Goal: find the biaxial strain in the (001) plane at which the strain normal to the plane of Ba2YInSe5 (Cmc2_1) reaches −0.39 %, within 0.09 %. Calculated with PET-MAD-S 1.6 in UPET. The available settings are -1, -0.5, +0.5 and +1 %. Nothing in between can be run.

First calculation at +1 % gives −0.90 %. The result is too low. From physics, a crystal that is stretched in a plane usually gets thinner across it. So the search goes to −0.5 %. It gives 0.49 %. A line through the last two points hits the target near +0.45 %. Closest option is +0.5 %. Got −0.43 %. That is within the tolerance. We stop here.

All runs so far, in the order they were made:

```
strain (%),normal strain (%)
1,-0.90
-0.5,0.49
0.5,-0.43
```